Screening magnesium-doped crystals that contain arsenic for a target change in volume per atom

The target is a change in volume per atom of 1.0 % ± 0.1 %. Among 8 magnesium-doped crystals that contain arsenic, candidates are calculated one by one using PET-OMAD-S (UPET). Previously calculated distances to the site's neighbours for all candidates are as follows.

```
candidate   crystal structure                                                               defect  mean distance to neighbours (Å)
In2SbAs                 P-4m2                                           Mg-doped, cell of 32 atoms                           2.6928
GaIn2SbAs2               P3m1                                           Mg-doped, cell of 24 atoms                           2.6250
AlIn4Sb4As                R3m                                           Mg-doped, cell of 30 atoms                           2.7595
GaAlAs2                   R3m                                           Mg-doped, cell of 28 atoms                           2.5613
Al6As5P                    Pm                                           Mg-doped, cell of 24 atoms                           2.5277
In3SbAs2                   Cm                                           Mg-doped, cell of 24 atoms                           2.6679
AlIn5As3P3               P3m1                                           Mg-doped, cell of 36 atoms                           2.5270
GaInAsP                 P-4m2  Mg-doped, +1.5% biaxial strain in the (001) plane, cell of 32 atoms                           2.5390
```

The selection is guided by earlier results for magnesium-doped crystals that contain arsenic: in these, the change in volume per atom mostly falls as the distance to the site's neighbours rises.

Initial candidate: Mg-doped AlIn4Sb4As, with -0.2 %.

The value falls short of the target. Mg-doped GaIn2SbAs2, whose distance to the site's neighbours is smaller at 2.6250 Å, is calculated next. It gives 0.6 %.

A linear estimate in distance to the site's neighbours gives about 2.5577 Å. The best match left is Mg-doped GaAlAs2 (2.5613 Å), with 1.3 %.

We find no crystal that meets the criterion. The expected distance to the site's neighbours lies between 2.5613 Å and 2.6250 Å, as inferred from the computed values and the rule used to select candidates. None of the candidates not yet computed has a distance to the site's neighbours in that range. The closest computed value, 1.3 %, belongs to Mg-doped GaAlAs2.